**Search for a target density among crystals that contain phosphorus**

The aim is to find, among 11 crystals that contain phosphorus, a crystal whose density equals 5.4 g/cm³ to within 0.1 g/cm³. Candidates are evaluated successively by PET-MAD-S 1.6 calculations with UPET. The candidates and their known mean atomic mass are listed as follows.

| candidate | structure | mean atomic mass (u) |
|---|---|---|
| Al2GaP3 | Cc | 36 |
| Al3GaAsP3 | R3m | 40 |
| Ga5Sb2As2P | R3m | 77 |
| In7AsP6 | R3m | 76 |
| SrCd2P2 | P-3m1 | 75 |
| Al5As2P3 | I-4m2 | 38 |
| Hg3SbP | Pmm2 | 151 |
| GaIn3Sb3P | Pmm2 | 101 |
| Al3Ga2As2P3 | Imm2 | 46 |
| In5Sb3P2 | Imm2 | 100 |
| Al3Ga2P5 | I-4m2 | 38 |

The choice of the next candidate is informed by earlier results for crystals that contain phosphorus, in which the density tends to be higher where the mean atomic mass is higher. For the first candidate, Hg3SbP, the calculation yields 9.1 g/cm³. The result being too high, the search proceeds to Ga5Sb2As2P, whose mean atomic mass of 77 u is lower. It returns 5.2 g/cm³. The result being too low, the search proceeds to In5Sb3P2, whose mean atomic mass of 100 u is higher. It returns 5.4 g/cm³. This identifies the crystal sought, and no further candidates need to be examined.